At which share of Si replaced by Ge does the band gap of SiO2 (P4_12_12) reach 5.6 eV, give or take 0.1 eV? Calculations with PBEsol in VASP 6.6.1 can answer that. The possible settings are 0, 25, 50, 75 and 100 %. Runs at other values are not an option.

To begin with, a run at 100 % gives 3.4 eV. The opening run sat at one end of the range of settings, and its value was too low. With only one direction left to explore, we move to 50 %, which produces 4.3 eV.

The step was in the right direction but too short, so we go on to 25 % and get 4.8 eV. The result moved toward the target without reaching it. A run further on, at 0 %, gives 5.6 eV. This is close enough to the target of 5.6 eV, and the search stops.